The question here is at which thickness of a hydrogen-capped film with (001) faces the minimum direct gap of SiGe (Pmma) reaches 1.93 eV, within 0.06 eV. I answered it with LDA calculations in CP2K 2026.2. Only a fixed set of settings could be run, namely 5.5, 11, 16.5 and 22 Å.

I began at 22 Å, which gave 0.64 eV. Since the first result, taken at the outermost setting, was too low, only one direction was left to explore. The next run used 11 Å and returned 1.06 eV. The change was in the right direction but too small. A run at 5.5 Å gave 1.90 eV. This falls within the tolerance, and the search was complete.